Goal: the biaxial strain in the (0001) plane at which the strain normal to the plane of CdGeP2 (R3m) reaches 2.1 %, within 0.2 %. Calculations use PBEsol in GPAW 26.7.0. The choice is limited to -3, -1.5, +1.5 and +3 %. Runs at other settings are not possible.

First setting +1.5 %. The value comes out as -1.0 %. A crystal that is stretched in a plane usually gets thinner across it. The value so far is too low. So -3 % is tried next. It gives 2.2 %. The target was 2.1 %. This result is within the tolerance. No further runs are needed.